Using VASP 6.6.1 and PBE, we sought the pressure at which the band gap of Zn2GeSnN4 (Pc) comes to 0.822 eV, with a tolerance of 0.010 eV. Runs are available only at 0, 2.5, 5 and 7.5 GPa.

A first calculation at 0 GPa yields 0.784 eV.
With the first run at an extreme setting and its value too low, the search can only continue to one side. 5 GPa gives 0.906 eV.
A straight line through the last two runs reaches the target near 1.6 GPa. The nearest available setting, 2.5 GPa, gives 0.848 eV.
Neither 0 GPa nor 2.5 GPa, which are neighbours among the available settings, gives a result within tolerance, although 0.822 eV lies between the two. The nearest result is 0.848 eV, from 2.5 GPa. Interpolating linearly gives about 1.5 GPa.